An effective electron mass of 0.35 mₑ, within 0.01 mₑ, is the target of this search among 8 crystals that contain gallium. For each candidate, the effective electron mass is obtained from a separate optB88-vdW calculation in SIESTA. Relaxed structures from r2SCAN served as input for the calculations reported here.

Earlier calculations provide the minimum direct gap for each candidate. These values are collected below.

```
candidate,structure,minimum direct gap (eV)
ZnAlGaS4,I-4,3.077
YScGaN3,C2/m,1.111
GaAlAs2,R3m,1.003
GaB4As5,Cm,1.071
GaAlSb2,R3m,0.375
Sc2Ga2InN5,C2/m,2.039
GaAlP2,R3m,1.978
AlGaIn2S5O,Cm,0.692
```

For crystals that contain gallium, it is known from earlier results that a larger minimum direct gap is mostly accompanied by a larger effective electron mass. This trend is used to select the next candidate.

The calculation of GaAlAs2 is carried out first and gives 0.07 mₑ. A larger minimum direct gap is sought in the next candidate because the last result lies below the target. This leads to GaAlP2, with 1.978 eV, which gives 0.35 mₑ. The target is thereby met within the tolerance, and this crystal is taken as the one looked for.